**Finding the thickness of a film with (100) faces that gives Nb3MoCN2 (I4mm) the mean nearest-neighbour distance we want**

We want the thickness of a film with (100) faces at which the mean nearest-neighbour distance of Nb3MoCN2 (I4mm) reaches 2.122 Å, within 0.001 Å, and we find it with PET-OMat-S calculations in UPET. The settings we can actually compute are 4.4, 6.5, 8.7 and 10.9 Å, and that is the full list.

At 8.7 Å, our first calculation gives 2.118 Å.
That is too low, and one run doesn't tell us which way to go, so we try 10.9 Å next, which gives 2.122 Å.
We now hit 2.122 Å within the tolerance, which finishes the search after two runs.